Among 8 crystals of space group R-3m that contain selenium, a crystal with a density of states near the Fermi level of 0.567 states/eV per atom, within 0.010 states/eV per atom, was sought. Candidates were calculated one after another using r2SCAN in VASP 6.6.1. The geometries had been relaxed with a different method, PBE, prior to these calculations.

Values of mean atomic mass, available in advance for all candidates, are listed here.

| candidate | mean atomic mass (u) |
|---|---|
| CrCuSe2 | 68.4 |
| HgPSe2 | 97.4 |
| HgAsSe2 | 108.4 |
| HgSbSe2 | 120.1 |
| Hg2TeSe | 151.9 |
| Zn2SeS | 60.4 |
| Cd2TeSe | 107.8 |
| Hg2SeS | 128.1 |

Candidates were picked using a trend seen in earlier results for crystals of space group R-3m that contain selenium, where those with a higher mean atomic mass mostly showed a higher density of states near the Fermi level. The search began with Cd2TeSe, whose density of states near the Fermi level came out as 0.229 states/eV per atom. To bring the value up toward the target, Hg2TeSe was taken next for its higher mean atomic mass of 151.9 u. The result was 0.573 states/eV per atom. With a result within the tolerance around the target of 0.567 states/eV per atom, this crystal was taken as the match after two runs.